# Mg4ZnCdO6 (P2/m): finding the pressure that gives the wanted mean nearest-neighbour distance

Using PBEsol in VASP, I searched for the pressure at which Mg4ZnCdO6 (P2/m) has a mean nearest-neighbour distance of 2.057 Å, to within 0.003 Å. The available runs cover 0, 4, 8, 12 and 16 GPa and nothing in between.

At 0 GPa the result is 2.116 Å. With the value too high, I used what is known from physics: pressure usually brings the atoms closer together. That pointed me to 8 GPa, and the run gave 2.085 Å. The linear estimate from the last two points is 15.2 GPa. I take 16 GPa as the nearest available setting. It gives 2.058 Å. This lies close enough to the target of 2.057 Å, and I stopped after three runs.

All runs described above are listed below in the order I made them.

```
pressure (GPa)  mean nearest-neighbour distance (Å)
0                                             2.116
8                                             2.085
16                                            2.058
```